The aim is to find, among 10 crystals of three elements, one whose volume per atom is 22.02 Å³ to within 0.40 Å³. Each candidate is calculated in turn with PBE, using VASP.

The following table gives the known mean atomic mass of each candidate.

\begin{tabular}{lrr}
\hline
candidate & structure & mean atomic mass (u) \\
\hline
NiW2P3 & C2/m & 87 \\
Sc2ZnPt & Heusler & 88 \\
Hf2SiO & R-3m & 100 \\
Al2InAs3 & P3m1 & 66 \\
HfNb3N4 & Imm2 & 64 \\
Cu6PdSn & P4/mmm & 76 \\
Fe5NiO8 & R-3m & 33 \\
CdCuO2 & R3m & 52 \\
TbInAu2 & Heusler & 167 \\
HfNiSi & Pnma & 88 \\
\hline
\end{tabular}

Past results for crystals of three elements point the way: a higher mean atomic mass has mostly come with a larger volume per atom, and the choice follows from that.

The first candidate is HfNb3N4, and its volume per atom comes out as 10.94 Å³. Too low a value calls for a higher mean atomic mass. The candidate TbInAu2, with 167 u, is calculated next and gives 21.83 Å³. This is the crystal we were looking for, so the search stops here.